Setting the electron affinity of HfSeS (P3m1) through the choice of number of layers

The aim is the number of layers that brings the electron affinity of HfSeS (P3m1) to 5.100 eV, within 0.005 eV. Calculations with PBE+D3(BJ) in GPAW 26.7.0 answer this. Calculations are available only at 1, 2, 3 and 5 layers.

Starting at 2 layers, the result is 5.055 eV. The result is below the target. To find the direction, a second run is made at 1 layer, which gives 4.997 eV.

Reversing direction, the run at 5 layers gives 5.098 eV, as the last step had moved away from the target. The target of 5.100 eV is thus met within tolerance, after three runs.